The task is to find, among 12 crystals that contain boron, one with a density of 17.67 g/cm³ (within 0.40 g/cm³). Candidates are calculated one by one using r2SCAN in the unnamed code. The mean atomic mass of every candidate is already known and listed below.

```
candidate     structure  mean atomic mass (u)
K2InBO4           F-43m                  33.5
LuYB4C4            P4/m                  35.5
TaB2             P6/mmm                  67.5
Ca3BN3           P4/mmm                  24.7
Hg3BN3           P4/mmm                  93.5
LaMgBN           P4/nmm                  47.0
KSi2BO6      P2_12_12_1                  20.2
Mo5SiB2          I4/mcm                  66.2
B4PN3              P3m1                  14.5
Ir2B       antifluorite                 131.8
Mg6Zn2BN         P4/mmm                  30.1
ScAl2B2N5           R3m                  19.1
```

In earlier results for crystals that contain boron, the density was mostly higher where the mean atomic mass was higher. This helps decide which candidate to try.

First up is ScAl2B2N5, with a density of 3.38 g/cm³. The last result sits below the target. Next comes Ir2B, with its higher mean atomic mass of 131.8 u, and it gives 17.62 g/cm³. Found it after two runs. The search ends.